### Crystals of four elements: crystal with a given effective hole mass

We seek, among 10 crystals of four elements, one whose effective hole mass is 1.688 mₑ within 0.070 mₑ, calculating the effective hole mass of one candidate at a time with PBEsol in VASP 6.6.1. The band gap of each candidate is known from earlier calculations:

```
candidate          band gap (eV)
Ba3Si6N2O12 (P-3)            4.6
Zn4CdSeS4 (Cm)               1.5
LaLuAl2O6 (P-3m1)            3.2
MgGa2Se2S2 (C2)              2.2
AlGa4As4P (R3m)              0.8
HfSiGe2O8 (Cmmm)             2.3
Y2TaNbO8 (Immm)              2.3
Y2AlGa3N6 (P3m1)             1.0
Al6Sb2AsP3 (Pm)              0.6
NaCuH2S2 (C2)                2.4
```

Trend for crystals of four elements from earlier results: larger band gap, mostly larger effective hole mass. The candidates are chosen accordingly. Starting with Al6Sb2AsP3, the effective hole mass comes out as 0.271 mₑ. Since the last result is too low, the next candidate has a larger band gap: NaCuH2S2, at 2.4 eV, giving 1.661 mₑ. The target is 1.688 mₑ, and this crystal meets it. Total: two runs.